The question for LiNbO3 (P2_1/c) is at which strain along [010] under uniaxial stress its uniaxial stress reaches -1.319 GPa, within 0.300 GPa. We are answering it with PET-MAD-S 1.6 calculations in UPET 0.3.1. Runs are only possible at -3, -1.5, +1.5 and +3 %.

At -3 %, the starting point, the result is -2.677 GPa.

Our current value is too low, and more stretching needs more tensile stress. That tells us which side to search, so the next setting was -1.5 %, giving -1.353 GPa.

That result falls inside the tolerance, which completes the search.